# Biaxial strain in the (001) plane as a means of setting the minimum direct gap of Zr3GeO8 (I-42m)

At which biaxial strain in the (001) plane does the minimum direct gap of Zr3GeO8 (I-42m) attain 4.19 eV, within a tolerance of 0.02 eV? This question is addressed by PBEsol calculations in GPAW. In the present work, only the settings 0, +0.8, +1.6 and +2.4 % were accessible to calculation.

We begin at +2.4 %, which gives 3.88 eV.
A result that is too low at the outermost setting leaves only one direction open. The subsequent run therefore used +1.6 %, for which the value was 3.98 eV.
The straight line through the preceding two runs meets the target at roughly -0.08 %. At the nearest available setting, 0 %, the result is 4.19 eV.
This value lies within the tolerance, and the search therefore ends after three runs.